We searched for the biaxial strain in the (001) plane that brings the volume per atom of BaSnO3 (cubic perovskite) to 13.6 Å³ within 0.1 Å³, calculating each setting with r2SCAN in VASP. Calculations are available only at -3, -2, -1 and 0 %, so the answer is limited to these settings.

We started at 0 %, which gives 14.1 Å³. The value so far is too high, and since stretching a crystal usually gives it more volume, the next run moved to -1 %, which gave 14.0 Å³. That step went the right way but not far enough, so we moved further to -2 %, which gives 13.8 Å³. A linear estimate from the last two runs points to about -3.0 %. We used -3 %, as near to this as possible, and found 13.6 Å³. That is close enough to the target, 13.6 Å³, and the search stops here after four runs.

The table below lists all runs described above, in the order in which they were made.

```
strain (%)  volume per atom (Å³)
0                           14.1
-1                          14.0
-2                          13.8
-3                          13.6
```